**SrCa2P2O8 (R-3m): solving for the strain along [0001] under uniaxial stress that yields a given effective electron mass**

The question here is at which strain along [0001] under uniaxial stress the effective electron mass of SrCa2P2O8 (R-3m) reaches 1.632 mₑ, within 0.006 mₑ. We answer it with vdW-DF-cx calculations in VASP. The structures used here were relaxed beforehand with r2SCAN. Calculations are possible at 0, +1.2, +2.4 and +3.6 %, and at no other settings.

To begin, we calculate at 0 %. The result is 1.522 mₑ.

With the first run at the end of the range already too low, every remaining candidate lies on one side. The workflow picks +2.4 % and obtains 1.588 mₑ.

A straight line through the last two runs reaches the target at about +4.0 %. The nearest available setting is +3.6 %, which gives 1.634 mₑ.

The result of 1.634 mₑ at +3.6 % is within tolerance, and the search ends here after three runs.